Finding a target formation energy among crystals of space group P4/mmm that contain oxygen

Sought is a crystal among 13 crystals of space group P4/mmm that contain oxygen whose formation energy is −3.2421 eV/atom (within 0.0500 eV/atom). Candidates are calculated one after the other with LDA, using VASP. Already available for all candidates is the mean atomic mass, as listed below.

| candidate | mean atomic mass (u) |
|---|---|
| La2AlFeO6 | 45.7 |
| Mg2ZrHfO6 | 41.4 |
| ZrTi2Pb3O9 | 63.5 |
| TaInPb2O6 | 80.6 |
| BaSn2PbO6 | 67.8 |
| Ti2SnPbO6 | 51.8 |
| HfTaPb2O6 | 87.0 |
| Ba6PtSnO2 | 117.0 |
| TaSnPb2O6 | 81.0 |
| La2GaInO6 | 55.8 |
| SrZr2PbO6 | 57.3 |
| Ba2TaBiO6 | 76.1 |
| ZrRuPb2O6 | 70.3 |

The candidates were chosen with the help of a trend seen in earlier results for crystals of space group P4/mmm that contain oxygen: where the mean atomic mass is higher, the formation energy is mostly higher as well.

First, ZrTi2Pb3O9 is tried, giving −2.6907 eV/atom. Since the value is too high, a lower mean atomic mass is looked for. La2AlFeO6 (45.7 u) is chosen and gives −3.2683 eV/atom. This crystal is therefore the one that was sought, and the search ends after two runs.